Matching a wanted maximum atomic spin moment within crystals of space group P4/nmm

Which of 12 crystals of space group P4/nmm has a maximum atomic spin moment of 1.89 μB, within 0.20 μB? I worked through them one at a time with PBE+U calculations in VASP.

For each candidate, the volume per atom is known from earlier calculations and is shown below.

| candidate | volume per atom (Å³) |
|---|---|
| EuCo4Ni6Si2 | 12.2 |
| GdInSe2O | 22.2 |
| EuZn2Ge2 | 20.5 |
| Li2VSiO5 | 10.4 |
| LiLaMnO4 | 12.0 |
| NaCo2SbO4 | 15.4 |
| EuCoNiBi2 | 22.5 |
| GdPt2Sn2 | 22.5 |
| Na2VGeO5 | 13.1 |
| BaScCo2O5 | 12.2 |
| EuZn2GaGe | 20.3 |
| MnZn2SiO5 | 11.4 |

Earlier results for crystals of space group P4/nmm suggest that the maximum atomic spin moment is mostly larger when the volume per atom is larger. That guided my choice.

For EuCoNiBi2, my first candidate, the maximum atomic spin moment is 6.73 μB.

Since the value is too high, the next choice is Na2VGeO5, whose volume per atom is smaller at 13.1 Å³. The result is 1.04 μB.

A linear estimate from the last two results gives a volume per atom of roughly 14.5 Å³, so I went with NaCo2SbO4 (15.4 Å³), the closest left, and got 2.64 μB.

So the search ends without a result this time. Given what I've computed and the rule I followed, a volume per atom between 13.1 Å³ and 15.4 Å³ is what I'd need, but there's no untried candidate left in that range. The value that came closest was that of NaCo2SbO4, 2.64 μB, and that was after three runs.